Finding a set formation energy among crystals that contain selenium

This entry searches 11 crystals that contain selenium for one with a formation energy of -0.231 eV/atom, within 0.040 eV/atom. Candidates are calculated one by one with PBE in VASP. For every candidate, the mean atomic mass is already known. It is listed below.

| candidate | mean atomic mass (u) |
|---|---|
| Y4TeSeO4 (Cmmm) | 62.62 |
| Mg3Cd4Se5S2 (R3m) | 70.11 |
| GaTlSe2 (I222) | 108.01 |
| Sn2Pb6Se7S (Imm2) | 129.09 |
| K2Se3 (Cmc2_1) | 63.02 |
| BiSb3Te3Se3 (Cm) | 119.40 |
| MgCd6Te6Se (Cm) | 110.24 |
| HfPtSe2S2 (Imm2) | 99.27 |
| SiSnSe4 (F-43m) | 77.11 |
| BePb2SeS2 (P3m1) | 94.42 |
| Na3CaYSe4 (P-43m) | 57.09 |

For crystals that contain selenium, mean atomic mass and formation energy mostly rise together: a higher mean atomic mass, a higher formation energy. This guides which candidate comes next.

The first candidate is MgCd6Te6Se. Its formation energy is -0.537 eV/atom. That is too low. So the next candidate has a higher mean atomic mass: BiSb3Te3Se3, with 119.40 u. It gives -0.213 eV/atom. This is the crystal searched for. The search ends.